# Search over biaxial strain in the (001) plane for a chosen minimum direct gap of Mg5Cd2O7 (C2/m)

For Mg5Cd2O7 (C2/m), the biaxial strain in the (001) plane is varied until the minimum direct gap reaches 2.59 eV within 0.01 eV. Each run is a PBEsol calculation in Quantum ESPRESSO. No values are stored for settings other than -3, -2, -1 and 0 %.

The first run, at -2 %, gives 2.52 eV. One run cannot show the direction, and this one came out too low. The next run, at -1 %, gives 2.46 eV. The last two runs, joined by a straight line, point to about -3.2 %. The nearest setting available is -3 %, and it gives 2.59 eV. This is within the tolerance, so the search ends here.

The table below lists every run described above, in the order in which they were made.

```
strain (%),minimum direct gap (eV)
-2,2.52
-1,2.46
-3,2.59
```